Among 10 crystals that contain gallium, one with an elastic constant C11 of 175 GPa within 10 GPa is sought. rev-vdW-DF2 calculations in VASP 6.6.1, one candidate at a time. Earlier calculations give the mean nearest-neighbour distance of each candidate:

```
candidate,structure,mean nearest-neighbour distance (Å)
GaP,P-6m2,2.265
MgGa2Se4,R-3m,2.435
Ga2TeSe,R3m,2.523
LiGa3,Cu3Au type,2.864
GaBAsN,P-6m2,1.905
GaP,P6_3/mmc,2.257
GaInTe2,P-6m2,2.707
GaS,P6_3/mmc,2.348
GaBN2,P-6m2,1.699
GaSe,P6_3/mmc,2.468
```

Earlier results for crystals that contain gallium show that a larger mean nearest-neighbour distance mostly goes with a lower elastic constant C11. This guides the choice of candidates.

First candidate: MgGa2Se4, 82 GPa. Since the result falls short, the next pick has a smaller mean nearest-neighbour distance: GaP (P6_3/mmc) at 2.257 Å, yielding 172 GPa. Close enough to 175 GPa, so this is the crystal sought.